### The thickness of a film with (100) faces at which NbW (Cmmm) attains a specified mean nearest-neighbour distance

The mean nearest-neighbour distance of NbW (Cmmm) is to be brought to 2.7007 Å, within 0.0030 Å, by adjusting the thickness of a film with (100) faces. All runs use PET-OMat-S in UPET 0.3.1. Calculations are available only at the following settings: 6.4, 8, 9.6 and 11.2 Å.

At 9.6 Å, the initial calculation yields 2.7156 Å. Being too high, the result calls for a second run to establish the direction. At 6.4 Å, the value is 2.6725 Å. Since the target falls between the values at 6.4 Å and 9.6 Å, the next run is made at 8 Å, between them, and yields 2.7010 Å. The value is sufficiently close to the target of 2.7007 Å, and the search is complete after three runs.